The aim is to find the share of Si replaced by Pb at which Si3N4 (P6_3/m) attains a gap between filled and empty levels of 2.695 eV, to within 0.050 eV. Calculations with BLYP in VASP provide the answer. We take the geometries from an earlier relaxation with HSE06. Only the settings 0, 4.17, 8.33 and 16.67 % enter the calculations, so the answer must come from among them.

The search starts at 16.67 %, where the result is 1.823 eV. With the first run at the edge of the range and its value too low, every remaining candidate lies on one side. The search turns to 4.17 % and obtains 2.840 eV. The results at 4.17 % and 16.67 % fall on either side of the target. A run at 8.33 %, in between, gives 2.707 eV. This meets the target of 2.695 eV within the tolerance, so no further runs are needed. From an interpolation between the runs, exactly 2.695 eV falls at about 8.44 %.